### Selection of crystals of four elements with a given minimum direct gap

Among 10 crystals of four elements, a crystal with a minimum direct gap within 0.03 eV of 0.24 eV is sought. Each candidate is calculated in turn with PBEsol, using GPAW. Structural relaxation was done separately, with rev-vdW-DF2, before these calculations.

Each candidate's mean atomic mass is known beforehand and is given here.

| candidate | mean atomic mass (u) |
|---|---|
| MgPbSeS (P-6m2) | 85.63 |
| GeBi3SbSe7 (P3m1) | 114.51 |
| Ga4TeSe2S (Cm) | 74.56 |
| GeBi3SbS7 (P3m1) | 87.15 |
| GeBi3SbTe7 (P3m1) | 142.88 |
| ScGe2SbSe5 (P3m1) | 78.54 |
| Ge2SnTeSe2 (P3m1) | 91.59 |
| WMoTe3S (P3m1) | 115.77 |
| WMoSe3S (P3m1) | 91.46 |
| GeBiSbSe4 (Cm) | 102.75 |

Earlier results for crystals of four elements show that those with a higher mean atomic mass mostly have a smaller minimum direct gap. This trend guides the choice of candidates.

For the first candidate, GeBi3SbSe7, the minimum direct gap comes out as 0.15 eV.

This is too low, so a crystal with a lower mean atomic mass is next: Ge2SnTeSe2, with a mean atomic mass of 91.59 u. It gives 0.36 eV.

Joining the last two results by a straight line gives about 104.69 u as the mean atomic mass for the target. GeBiSbSe4, with 102.75 u, is nearest among those left and gives 0.36 eV.

The search produced no match. Its rule and the results obtained narrow the required mean atomic mass to between 102.75 u and 114.51 u, and no candidate still untested lies in that range. Of the crystals computed, GeBi3SbSe7 gave the closest value, 0.15 eV.